## Finding the biaxial strain in the (110) plane that gives NaLaSn2O6 (I-42m) a chosen minimum direct gap

For NaLaSn2O6 (I-42m), we look for the biaxial strain in the (110) plane that gives a minimum direct gap of 2.123 eV (within 0.030 eV). Calculations with PBEsol in GPAW 26.7.0 will tell us. The answer must come from the settings we can actually run. Those are -2, -1, 0, +1 and +2 %, and only those.

First try: 0 %. This gives 2.007 eV. The result lies below the target. One run gives no direction, so we test +2 %. That gives 1.679 eV. Draw a straight line through the last two runs. It reaches the target at about −0.7 %. The nearest available setting is −1 %. It gives 2.120 eV. This is within the tolerance, and the search ends. In total we made three runs.